### Finding the biaxial strain in the (010) plane that gives AlGa2In2P5 (Cm) a chosen in-plane stress

Calculations with PET-OMat-S in UPET 0.3.1 are used to find the biaxial strain in the (010) plane at which the in-plane stress of AlGa2In2P5 (Cm) comes to 2.82 GPa, within 0.30 GPa. The choice is limited to -2, -1, +1 and +2 %, since these are the only settings at which runs can be made.

The result of the first run, at −1 %, is −1.48 GPa.

It is known that more stretching needs more tensile stress. As the value obtained so far is too low, the search moves to +1 %, and the result there is 1.47 GPa.

Drawing a straight line through the two latest points puts the target at roughly +1.9 %. At +2 %, the nearest available setting, the result is 2.85 GPa.

Since this falls within the tolerance, the search is complete after three runs.